## Which of the crystals with the fluorite structure has the shear modulus we are after?

This example shows how to search 8 crystals with the fluorite structure for a shear modulus of 26.20 GPa, to within 2.00 GPa, by calculating the shear modulus of one candidate at a time with LDA in Quantum ESPRESSO 7.5.

From earlier calculations we already know the mean nearest-neighbour distance of each candidate:

\begin{tabular}{lr}
\hline
candidate & mean nearest-neighbour distance (Å) \\
\hline
SnO2 & 2.18 \\
BaF2 & 2.63 \\
VH2 & 1.79 \\
LaH2 & 2.41 \\
NiGe2 & 2.43 \\
CdF2 & 2.30 \\
NbH2 & 1.95 \\
CaCl2 & 2.82 \\
\hline
\end{tabular}

For crystals with the fluorite structure, earlier results suggest that the shear modulus is mostly lower where the mean nearest-neighbour distance is larger. This is our guide in choosing the next candidate. Our first calculation is for CdF2, and it gives 35.92 GPa. That is too high, so we pick a crystal with a larger mean nearest-neighbour distance: LaH2, whose mean nearest-neighbour distance is 2.41 Å. It gives 32.76 GPa. If we draw a straight line through the last two results, the target falls at a mean nearest-neighbour distance of roughly 2.64 Å. The closest remaining candidate is BaF2 (2.63 Å), which gives 27.08 GPa. This is close enough, so this crystal is our answer after three runs.